We now ask at which pressure the density of SiGeO4 (P-6m2) reaches 2.457 g/cm³, to within 0.006 g/cm³, and we answer this with calculations using LAK in VASP. We should keep in mind that runs are possible only at 0, 2, 4 and 8 GPa.

Our first run is made at 0 GPa and returns 2.393 g/cm³. To correct a value that is too low, we use the fact that pressure raises the density. It points to 4 GPa as the next setting, for which we find 2.457 g/cm³. This meets the target of 2.457 g/cm³ within the tolerance, which brings the search to an end.